### Finding the biaxial strain in the (001) plane that gives InN (rock salt) a desired density

We ask at which biaxial strain in the (001) plane the density of InN (rock salt) reaches 8.01 g/cm³, within 0.01 g/cm³, and answer this with RPBE calculations in GPAW 26.7.0. Runs are available at -1.5, -0.75, 0, +0.75 and +1.5 % and at no other settings.

Beginning at -1.5 %, we find 8.20 g/cm³.
The value so far is too high. Since stretching a crystal usually lowers its density, the next run moved to -0.75 %, which gave 8.14 g/cm³.
A straight line through the last two runs reaches the target at about +0.88 %. The nearest available setting is +0.75 %, which gives 8.01 g/cm³.
This is close enough to 8.01 g/cm³ to satisfy the tolerance, and the search stops at this point.